Selection by formation energy among crystals that contain indium

Among 11 crystals that contain indium, one with a formation energy of -0.161 eV/atom, within 0.040 eV/atom, is sought. The formation energy is calculated for one candidate at a time at the LDA level with CP2K. The table below lists the previously known mean atomic mass of each candidate.

```
candidate           mean atomic mass (u)
Al3GaIn2N6 (Cm)                       39
In3AsP2 (P3m1)                        80
AlGaIn2Se6 (P-6m2)                    80
In3AsPN (P3m1)                        77
ScAlIn2O6 (P-6m2)                     40
AlIn3P4 (Amm2)                        62
In6AsP2N3 (P3m1)                      72
InBN2 (Pmn2_1)                        38
InCu3O2 (Cmce)                        56
AlGaIn2As3P (Cm)                      73
GaIn2SbP2 (P3m1)                      81
```

The choice of candidates is guided by earlier results for crystals that contain indium, in which those with a higher mean atomic mass mostly show a higher formation energy.

For InCu3O2, chosen as the starting candidate, the formation energy is found to be -0.508 eV/atom. As the result is too low, AlIn3P4 is calculated next, its mean atomic mass of 62 u being higher. It yields -0.310 eV/atom. Linear estimation based on the last two results indicates a mean atomic mass of roughly 67 u. The candidate nearest to this, In6AsP2N3 at 72 u, results in -0.023 eV/atom. The search was concluded without a match. Based on the results obtained and the selection rule applied, the sought crystal is expected to have a mean atomic mass between 62 u and 72 u, but no untried candidate falls within this interval. The closest result, -0.023 eV/atom, was obtained for In6AsP2N3.